From a set of 10 crystals that contain gallium, a crystal with a band gap of 0.573 eV is sought, with a tolerance of 0.090 eV. The band gap is computed for one candidate at a time using vdW-DF-C09 in SIESTA. Prior to these calculations, all structures were relaxed with PBEsol.

The following table lists the candidates and their known mean atomic mass.

| candidate | structure | mean atomic mass (u) |
|---|---|---|
| AlGaCu2O4 | P-31m | 36 |
| GaInSbN | R3m | 80 |
| AlGa3AsP3 | R3m | 50 |
| GaCoAgAu | P4mm | 108 |
| Al5GaAs6 | P31m | 55 |
| AlGa5N6 | P31m | 38 |
| GaIn2N3 | Cmcm | 57 |
| GaFe3 | Fm-3m | 59 |
| Sr2TaGaN4 | P4mm | 60 |
| Li3Al2GaO6 | C2/m | 20 |

Among crystals that contain gallium, a higher mean atomic mass has mostly been found together with a smaller band gap in earlier results, and the search is directed accordingly. The first calculation is carried out for AlGa3AsP3 and yields a band gap of 1.434 eV. This is too high, so a crystal with a higher mean atomic mass is chosen next: Sr2TaGaN4, with a mean atomic mass of 60 u. It gives 0.720 eV. The target has been exceeded, which calls for a higher mean atomic mass. The next candidate is GaInSbN, with 80 u, and the result is 0.000 eV. No candidate remains to be evaluated within the expected interval. The results obtained and the selection rule place the mean atomic mass of the wanted crystal between 60 u and 80 u, and no untried candidate lies there. The nearest value found was 0.720 eV, for Sr2TaGaN4.